This study searches 10 crystals of four elements for an effective electron mass of 1.071 mₑ within 0.040 mₑ. Each candidate is evaluated in turn with r2SCAN as implemented in the unnamed code.

The band gap of each candidate, known from earlier calculations, is listed below.

| candidate | band gap (eV) |
|---|---|
| MgTaNbO6 (P-42_1m) | 2.8 |
| SrHfAl2O6 (R32) | 4.4 |
| CaHfAl2O6 (P4/mmm) | 2.6 |
| La2Si3N4O3 (P-42_1m) | 3.3 |
| AlGaSbP (I-4m2) | 0.7 |
| LuAl2GaO6 (R3) | 5.0 |
| MgZnTeSe (Cc) | 2.4 |
| In2Cu2Te3S (C2) | 0.4 |
| LiAgB2Te4 (I-4) | 1.7 |
| MgZn4S4O (Imm2) | 2.2 |

Among crystals of four elements, previous calculations show that a larger band gap generally accompanies a larger effective electron mass. The selection is informed by this correlation.

The initial calculation, for AlGaSbP, returns an effective electron mass of 0.134 mₑ. With the value too low, a larger band gap is sought, and La2Si3N4O3 (3.3 eV) is selected. It returns 1.063 mₑ. The target is reproduced within the tolerance, and this crystal is accordingly selected.